# Crystals of four elements: locating a crystal with a prescribed minimum direct gap

To identify a crystal with a minimum direct gap of 1.85 eV (tolerance 0.10 eV) among 8 crystals of four elements, evGW@r2SCAN calculations were run in VASP for one candidate at a time. All crystal structures had been relaxed with HSE06 before these calculations. Known values of the mean atomic mass for all candidates were as follows.

| candidate | mean atomic mass (u) |
|---|---|
| AlCdAgTe3 (Cm) | 105 |
| Cd2Ge2AsP3 (C2) | 67 |
| LaY2Al3O9 (Cm) | 36 |
| Cd2Sn2AsP3 (C2) | 79 |
| ScAlGa2O6 (C2/m) | 31 |
| LaAlCu2O4 (C2/m) | 45 |
| Cd2Si2AsP3 (C2) | 56 |
| BaCaTi2O6 (Pmm2) | 37 |

Earlier results for crystals of four elements showed that those with a higher mean atomic mass mostly had a smaller minimum direct gap. This guided the choice of candidates.

1. The search began with Cd2Sn2AsP3, which gave 0.85 eV.
2. The value was below the target. A crystal with a lower mean atomic mass, Cd2Ge2AsP3 at 67 u, was calculated next and yielded 1.42 eV.
3. The straight line through the previous two results reached the target at a mean atomic mass of about 58 u. Among those left, Cd2Si2AsP3 was nearest, at 56 u, and its result was 1.86 eV.

This value agreed with the target of 1.85 eV within the tolerance, and the crystal was taken as the one sought.